We sought the strain along [001] under uniaxial stress at which the birefringence of Hf2GeN4 (I-42d) reaches 0.0760 to within 0.0020, using r2SCAN calculations in the unnamed plane-wave code. Runs are available at -2.4, -1.2, 0, +1.2 and +2.4 % and at no other settings.

The first run was performed at 0 % and gave 0.0973. As this exceeds the target and the direction of change was not yet known, we performed a further calculation at +1.2 %, which yielded 0.1075. A straight line through the last two points reaches the target at about -2.5 %. The nearest available setting is -2.4 %, which gave 0.0750. The result is within the tolerance, and no further runs were needed. In total the search took three runs.